Here we search among 16 crystals that contain tin for a band gap of 1.64 eV. A result within 0.10 eV counts as a match. We calculate the candidates one after another with PBEsol in FLEUR. Before these calculations, the crystal structures had been relaxed with HSE06.

The table below lists the mean atomic mass of each candidate, which is already known:

<table>
<tr><th>candidate</th><th>mean atomic mass (u)</th></tr>
<tr><td>TiSnO4 (I4_1md)</td><td>38.4</td></tr>
<tr><td>Ba2TiSnO6 (Fm-3m)</td><td>53.7</td></tr>
<tr><td>Sr2TiSnO6 (I4/m)</td><td>43.8</td></tr>
<tr><td>BaCaSn2O6 (P4/mmm)</td><td>51.1</td></tr>
<tr><td>SiSn (P6_3mc)</td><td>73.4</td></tr>
<tr><td>ZnSnP2 (I-42d)</td><td>61.5</td></tr>
<tr><td>HfVSn2O8 (Immm)</td><td>49.6</td></tr>
<tr><td>Cd2SiSnP4 (I-4)</td><td>61.9</td></tr>
<tr><td>TiSn3O8 (Immm)</td><td>44.3</td></tr>
<tr><td>BaSnO3 (R-3)</td><td>60.8</td></tr>
<tr><td>SiGe2SnO8 (Immm)</td><td>35.0</td></tr>
<tr><td>BaSnO3 (cubic perovskite)</td><td>60.8</td></tr>
<tr><td>CaSn2PbO6 (P4/mmm)</td><td>58.1</td></tr>
<tr><td>ScTaSn2O6 (Fm-3m)</td><td>55.9</td></tr>
<tr><td>BaSnF6 (R-3m)</td><td>46.3</td></tr>
<tr><td>Mg2SiSnAs4 (I-4)</td><td>61.9</td></tr>
</table>

Earlier calculations on crystals that contain tin show a trend that guides our choice: crystals of this kind with a higher mean atomic mass mostly have a smaller band gap.

We begin the search with ScTaSn2O6. The result is 1.78 eV.

To bring the value down, a crystal with a higher mean atomic mass is needed. CaSn2PbO6, with a mean atomic mass of 58.1 u, gives 1.61 eV.

We can stop here: this crystal meets the target of 1.64 eV.